Screening crystals that contain arsenic for a target density

Among 12 crystals that contain arsenic, which one has a density equal to 6.651 g/cm³, to within 0.200 g/cm³? We answer this by calculating the density of candidates in turn, using PET-MAD-S 1.6 in UPET. Each candidate's mean atomic mass is available in advance, and the values are set out below.

| candidate | mean atomic mass (u) |
|---|---|
| LuCuHgAs2 (P3m1) | 117.8 |
| Ga2BSb2As (I-4m2) | 78.1 |
| Al6SbAs3P2 (Cm) | 47.5 |
| AgAsSe2 (R-3m) | 85.2 |
| BaRu2As2 (I4/mmm) | 97.9 |
| NaLiAsPN4 (I-4) | 24.0 |
| Rb2Zn3GeAs4 (C222) | 73.9 |
| CsAsI4 (Cmmm) | 119.2 |
| Al3Ga2AsP4 (R3m) | 41.9 |
| Al5GaAs3P3 (Cm) | 43.5 |
| Hf2AsP (P6_3/mmc) | 115.7 |
| Al5Ga3As8 (P1) | 59.0 |

Previous results for crystals that contain arsenic suggest that a higher mean atomic mass generally accompanies a higher density. The choice of candidate is guided by this.

We begin with BaRu2As2, and its density is found to be 7.565 g/cm³. Since the value is too high, we choose AgAsSe2, with a lower mean atomic mass of 85.2 u, and obtain 6.567 g/cm³. This is the crystal that meets the target of 6.651 g/cm³, and we stop after two runs.